The goal is a formation energy of −0.7184 eV/atom, with a tolerance of 0.0700 eV/atom. We go through 12 crystals that contain zinc one at a time and calculate the formation energy with MACE-MPA-0 in MACE 0.3.16.

Earlier calculations provide the following values of the mean nearest-neighbour distance for the candidates.

```
candidate	mean nearest-neighbour distance (Å)
ZnNi3N (Pm-3m)	2.040
TiZnO3 (Pna2_1)	1.906
ZnCu2GeSe2S2 (C2)	2.338
ZnSO4 (Pnma)	1.572
ZnSn3S4 (P3m1)	2.543
MgZn3O4 (Pc)	1.994
Zn4TeS3 (Amm2)	2.402
Mg2Zn2CdO5 (R3m)	2.011
Zn3Pb3SeS5 (P3m1)	2.527
Zn2CdSe2S (P1)	2.456
Zn2Al7 (P-31m)	2.830
ZnAlGa3CdO8 (Cm)	1.926
```

For crystals that contain zinc, earlier results indicate that the mean nearest-neighbour distance and the formation energy mostly rise together. The search therefore picks candidates by their mean nearest-neighbour distance.

The search begins with TiZnO3. Its formation energy comes out at −2.4721 eV/atom. This is too low, so the next candidate has a larger mean nearest-neighbour distance: ZnSn3S4, at 2.543 Å. It gives −0.4097 eV/atom. The last two results suggest, by a linear estimate, a mean nearest-neighbour distance of about 2.448 Å, so the next candidate is Zn2CdSe2S (2.456 Å). Its result is −0.6989 eV/atom. This crystal is the one the search looks for, so the search ends here.